Aim: a crystal among 11 crystals that contain germanium with a Debye temperature of 346.7 K, within 10.0 K. Method: PET-OMAD-S in UPET 0.3.1, one candidate at a time. The candidates and their known mean atomic masses:

| candidate | mean atomic mass (u) |
|---|---|
| Si3GeSn2 (Cm) | 66 |
| ZrGeO4 (I4_1/a) | 38 |
| Cs2GeSnI6 (P4/m) | 122 |
| SrAlGeH (P3m1) | 47 |
| Ti2SiGe (C2/m) | 49 |
| Si5Ge7Sn2 (Imm2) | 63 |
| Si11Ge (Pmm2) | 32 |
| MgGeAsP (I2_12_12_1) | 51 |
| Ge3Sn2Te4Se (Cm) | 104 |
| Ti3NbSi2Ge2 (Pmmm) | 55 |
| Si3Ge11 (Cm) | 63 |

In earlier results for crystals that contain germanium, the ones with a higher mean atomic mass have mostly shown a lower Debye temperature. This guides which candidate I try next.

The first candidate is Ti3NbSi2Ge2, which gives 364.9 K.

The value is above the target. I move to Si3Ge11, whose mean atomic mass is higher (63 u), and obtain 351.1 K.

This crystal is the one I was looking for, so the search ends here.